We want the strain along [100] under uniaxial stress at which Si3Sn (P-4m2) has a band gap of 0.599 eV, to within 0.010 eV. The runs below use HSE06 in PySCF. The structures used here were first relaxed with r2SCAN. The tabulated values were then calculated on those fixed structures. Only the settings -2.4, -1.6, -0.8 and 0 % can be used here, so any value in between has to be judged from these runs.

A first calculation at 0 % returns 0.785 eV. Starting from an extreme setting, the first result was too high. Settings on that side are exhausted by definition, so we move inward to -0.8 %. The result there is 0.696 eV.

The last two runs suggest, by a straight line, a setting of about -1.67 %. At -1.6 %, the closest available, the result is 0.602 eV. That result is close enough to the target, and the search ends.